### Films with (110) faces: finding a crystal by its electron affinity

The question: which of 11 films with (110) faces has an electron affinity of 4.493 eV, within 0.100 eV? The electron affinity is calculated with HSE06@PBE in GPAW, for one candidate at a time. Before these calculations, each crystal structure had been relaxed with r2SCAN.

Below is the band gap for each candidate. These values come from earlier calculations.

```
candidate      crystal structure              film  band gap (eV)
Li2S(110)           antifluorite             6.0 Å           4.12
GaAs(110)            zinc blende            22.0 Å           1.47
SiGe(110)            zinc blende   3.9 Å, H-capped           2.86
ZnSiP2(110)                I-42d             7.6 Å           1.68
SiGe2Sn(110)               I-42d   6.3 Å, H-capped           1.96
Ag4WO4(110)               I4/mmm             9.9 Å           1.13
BN(110)              zinc blende             7.6 Å           3.94
SrCaOsH6(110)              F-43m             7.8 Å           2.86
SnC(110)             zinc blende  10.8 Å, H-capped           2.40
MgSnAs2(110)               I-42d             6.5 Å           1.07
Na2PtH6(110)               Fm-3m             5.1 Å           5.15
```

We use a rule from earlier results for films with (110) faces. A larger band gap usually comes with a smaller electron affinity. This guides the choice.

The first candidate is BN(110). Its electron affinity comes out at 3.550 eV.

That is too low. So we pick a crystal with a smaller band gap: SiGe(110), whose band gap is 2.86 eV. It gives 2.495 eV.

The result for SiGe(110) moved away from the target, against the rule of thumb. So the band gap is not all that counts. We carry on. A smaller band gap should bring the value up. So we try MgSnAs2(110), at 1.07 eV. The result is 4.436 eV.

So this crystal is the one sought. We stop here.